The question is at which biaxial strain in the (0001) plane the band gap of Mo2Te3Se (P-6m2) reaches 0.314 eV, within 0.005 eV. I answer it with rev-vdW-DF2 calculations in VASP. Keep in mind that the setup allows -1, -0.5, 0, +0.5 and +1 % and nothing else.

The first result, at 0 %, is 0.331 eV. The value lies above the target. To find the direction, I add a run at -0.5 %, which gives 0.353 eV. A straight line through the last two results points to about +0.39 %. I run +0.5 %, the closest setting available, and it gives 0.315 eV. It falls within the tolerance, which ends the search after three runs.